# Among crystals that contain cadmium: which crystal has the band gap we need

We have 9 crystals that contain cadmium to choose from. We want one with a band gap of 2.909 eV, give or take 0.070 eV. Each candidate is calculated in turn with PBE0@PBE in GPAW 26.7.0. The structures used here come from an earlier relaxation with r2SCAN. For each candidate we already know the mean atomic mass. The table lists it.

| candidate | structure | mean atomic mass (u) |
|---|---|---|
| CdAl2O4 | spinel | 32.91 |
| Al2CdSO3 | R-3m | 35.20 |
| CdSnO2 | P2_1/m | 65.78 |
| Mg3Zn2CdSe6 | P3m1 | 65.83 |
| Cd4TeSe3 | P-43m | 101.77 |
| Cd6Te4SeS | P3 | 107.99 |
| Cd4Se3S | P3m1 | 89.83 |
| Zn2CdO3 | Cm | 48.53 |
| Cd4Te3Se | Amm2 | 113.93 |

We can lean on earlier results for crystals that contain cadmium. In those, crystals with a higher mean atomic mass mostly had a smaller band gap. The choice follows this trend.

We begin with Cd4TeSe3 and get 1.968 eV.

We are below the target. So we look for a lower mean atomic mass. Mg3Zn2CdSe6, at 65.83 u, gives 2.899 eV.

So the search ends here, after two runs. This is the crystal we wanted.